We want to find the share of Ba replaced by Ca at which Ba3PbO (Pm-3m) has a volume per atom of 22.79 Å³, within 0.60 Å³. The runs are done with revPBE+D3(BJ) in CP2K 2026.2. Keep in mind that calculations are available only at 0, 33.3, 66.7 and 100 %, so the answer has to be one of these settings.

At 33.3 %, the first calculation yields 30.20 Å³.

Since the result lies above the target and a single run shows no trend, we add a run at 0 %. It gives 33.77 Å³.

Moving away from the target tells us to reverse. A run at 66.7 % yields 26.62 Å³.

The last step went the right way but not far enough, so we go further, to 100 %. This gives 22.38 Å³.

This meets the target of 22.79 Å³ within the tolerance, so no further runs are needed.

Below, the runs described above are listed in the order in which they were carried out.

```
share replaced (%)  volume per atom (Å³)
33.3                               30.20
0                                  33.77
66.7                               26.62
100                                22.38
```